**Volume per atom of CuSbS2 (Pnma) as a function of biaxial strain in the (100) plane**

A target volume per atom of 19.43 Å³, with a tolerance of 0.07 Å³, is set for CuSbS2 (Pnma). The required biaxial strain in the (100) plane is located by calculations with PET-OMat-S+D3(BJ) in UPET 0.3.1. Runs are possible only at the following settings: -2.4, -1.2, 0, +1.2 and +2.4 %.

The search is started at 0 %, where 20.05 Å³ is obtained. Because stretching a crystal usually gives it more volume, and the value so far is too high, the search was moved to -1.2 %. A value of 19.73 Å³ was found. A linear estimate from the last two runs places the target at about -2.3 %. The run is made at -2.4 %, the nearest available setting, and gives 19.43 Å³. With this, 19.43 Å³ is reached within the tolerance, and no further setting is tried.